Which of 15 crystals of three elements has a volume per atom of 32.6 Å³, within 0.9 Å³? To answer this, the volume per atom is calculated for one candidate at a time with AM05 in VASP 6.6.1. Listed below is the mean atomic mass of each candidate, known before the search.

| candidate | structure | mean atomic mass (u) |
|---|---|---|
| ZrPdGe | half-Heusler | 90.09 |
| Fe2CoSi | F-43m | 49.68 |
| In3Sb2P | Imm2 | 103.16 |
| InCuO2 | P3m1 | 52.59 |
| CrWN2 | Imm2 | 65.96 |
| La3YN4 | Pm-3m | 70.21 |
| CoNi5O6 | P-3m1 | 37.37 |
| CuAgCl2 | R3m | 60.58 |
| GaAlAs2 | P-4m2 | 61.64 |
| Ni4Si3Ge | Cmc2_1 | 48.96 |
| SnPb3Te4 | C2/m | 156.34 |
| GaInSe2 | Pmn2_1 | 85.62 |
| Ta3CrC2 | P6_3/mmc | 103.14 |
| Cs2TiCl6 | Fm-3m | 58.49 |
| Hf3TiN4 | Pm-3m | 79.92 |

Earlier results for crystals of three elements show that those with a higher mean atomic mass mostly have a larger volume per atom, and this guides the choice.

As a starting point, Ta3CrC2 is calculated, giving a volume per atom of 12.4 Å³. Since the result falls short of the target, the next candidate is SnPb3Te4, with a higher mean atomic mass of 156.34 u. Its result is 33.1 Å³. The result matches the target of 32.6 Å³ within the tolerance, so this is the crystal that was looked for.